## Selecting a crystal from crystals of 5 elements by its effective hole mass

Using PBE in VASP, I calculate the effective hole mass of 11 crystals of 5 elements one at a time until one reaches 1.8 mₑ within 0.1 mₑ.

For each candidate, the band gap from earlier calculations is:

<table>
<tr><th>candidate</th><th>band gap (eV)</th></tr>
<tr><td>Zn3CdTeSe2S (Cmm2)</td><td>0.789</td></tr>
<tr><td>Mg2Zn2TeSeS2 (Pm)</td><td>1.038</td></tr>
<tr><td>K3NbAg6P2S12 (I222)</td><td>1.160</td></tr>
<tr><td>Cs2SnPbBr3Cl3 (Pm)</td><td>1.428</td></tr>
<tr><td>CsSnIBrCl (P4/mmm)</td><td>0.443</td></tr>
<tr><td>Mg2Zn2TeSe2S (P-42_1m)</td><td>1.721</td></tr>
<tr><td>Y2Sc2ZrHfO10 (Cm)</td><td>4.546</td></tr>
<tr><td>AlGaIn2Te2S2 (C2)</td><td>0.488</td></tr>
<tr><td>Cs2InBiBr4Cl2 (I4/mmm)</td><td>0.949</td></tr>
<tr><td>SrZrTiPbO6 (Pmm2)</td><td>2.392</td></tr>
<tr><td>SrCaZrHfO6 (I-4)</td><td>3.954</td></tr>
</table>

In earlier results for crystals of 5 elements, the effective hole mass was mostly larger when the band gap was larger. This guides the search.

The first candidate is K3NbAg6P2S12, with an effective hole mass of 0.6 mₑ. The result is below the target. Next is Y2Sc2ZrHfO10, with a larger band gap of 4.546 eV, which gives 1.8 mₑ. This meets the target: Y2Sc2ZrHfO10 has 1.8 mₑ, found in two runs.